Calculations with Tersoff in LAMMPS determine at which pressure the density of GaN (wurtzite) reaches 6.38 g/cm³, to within 0.01 g/cm³. Only the settings 0, 2.5, 5, 7.5 and 10 GPa can be computed.

Starting at 0 GPa, the value is 6.11 g/cm³. So far the result is too low. Because pressure raises the density, the search moves to 5 GPa. The result there is 6.25 g/cm³.

By a linear estimate the target lies at about 9.6 GPa. The run at 10 GPa, the nearest setting, gives 6.38 g/cm³. This matches the target within the tolerance. The search ends here, after three runs.

Each run mentioned above appears in the table below, earliest first.

\begin{tabular}{lr}
\hline
pressure (GPa) & density (g/cm³) \\
\hline
0 & 6.11 \\
5 & 6.25 \\
10 & 6.38 \\
\hline
\end{tabular}